Calculations with PBE in CP2K, one candidate at a time, are used to find which of 10 crystals of space group I4/mcm that contain oxygen has a band gap of 3.674 eV, within 0.100 eV. From earlier calculations we already know the mean nearest-neighbour distance of every candidate. These values are collected in the following table.

| candidate | mean nearest-neighbour distance (Å) |
|---|---|
| ScBiO3 | 2.164 |
| CaOsO3 | 2.059 |
| ScAlO3 | 1.921 |
| LaAlO3 | 2.047 |
| Ba3SiO5 | 2.147 |
| KBa4P3O | 2.707 |
| AlBiO3 | 2.041 |
| YGaO3 | 2.040 |
| CaIrO3 | 2.071 |
| YAlO3 | 1.978 |

We can be guided by a trend seen before in crystals of space group I4/mcm that contain oxygen: those with a larger mean nearest-neighbour distance mostly have a smaller band gap.

1. The first candidate is YGaO3, and its band gap comes out as 3.557 eV.
2. This is too low, so we turn to a crystal with a smaller mean nearest-neighbour distance: YAlO3, with 1.978 Å. It gives 3.700 eV.

The result fits the target of 3.674 eV, so this is the crystal we wanted. In all, the search took two runs.